Biaxial strain in the (110) plane as a control of the band gap in Ti2SnPbO6 (P4mm)

This section locates, by r2SCAN calculations in GPAW 26.7.0, the biaxial strain in the (110) plane for which the band gap of Ti2SnPbO6 (P4mm) equals 1.124 eV within 0.004 eV. Calculations are available only at -1.5, -0.75, 0, +0.75 and +1.5 %.

We begin at 0 %, which gives 1.131 eV.

Since the result exceeds the target and the direction of change is not yet known, a second run follows at -1.5 %, yielding 1.089 eV.

The runs at -1.5 % and 0 % enclose the target. We therefore choose -0.75 %, between them, which gives 1.111 eV.

Neither -0.75 % nor 0 % reaches 1.124 eV within the tolerance, although the two neighbouring settings bracket it. A linear fit through both results gives about -0.26 %. The best available setting is 0 %, with 1.131 eV.